The question is which of 9 crystals of space group R3 has a maximum zone-centre phonon frequency without LO shift of 873.5 cm⁻¹, within 20.0 cm⁻¹. The maximum zone-centre phonon frequency without LO shift is calculated with PET-OMat-S in UPET, one candidate at a time.

The table below lists the candidates together with their mean nearest-neighbour distance, taken from earlier calculations.

```
candidate	mean nearest-neighbour distance (Å)
AlAs2N3	1.9086
Co3PdPt3	2.6183
CrAg6SiO8	1.8541
Ge7C5	1.8638
AlFe2SbO6	1.9810
Os4Si3Ge	2.3913
LaFeBi2O6	2.1652
Li2NbVO6	1.8718
TiAlBi2O6	2.0168
```

Earlier results for crystals of space group R3 show that those with a larger mean nearest-neighbour distance mostly have a lower maximum zone-centre phonon frequency without LO shift, and this trend guided the choice. For Ge7C5, the first crystal calculated, the maximum zone-centre phonon frequency without LO shift is 835.0 cm⁻¹. Too low a value calls for a smaller mean nearest-neighbour distance, so CrAg6SiO8, with 1.8541 Å, follows and gives 880.0 cm⁻¹. This crystal is therefore the one that was sought, and the search ended there.